The question here is at which strain along [110] under uniaxial stress the maximum zone-centre phonon frequency without LO shift of C (diamond) reaches 1418.1 cm⁻¹, within 7.0 cm⁻¹. It is answered with SCC-DFTB calculations in DFTB+ 25.1. Calculations for this entry are available only at -2.4, -1.6, -0.8 and 0 %.

Starting at -1.6 %, the calculation gives 1475.5 cm⁻¹.

That is above the target, but one run alone does not reveal the direction to take. A second run at 0 % yields 1402.2 cm⁻¹.

The results at -1.6 % and 0 % enclose the target. The run at -0.8 %, which lies between them, comes out at 1439.5 cm⁻¹.

The search ends without a setting inside the tolerance. The target of 1418.1 cm⁻¹ lies between the results for -0.8 % and 0 %, which are neighbours among the available settings, but both miss it. The closest is 0 %, with 1402.2 cm⁻¹. Interpolating linearly between them places the target at roughly -0.34 %.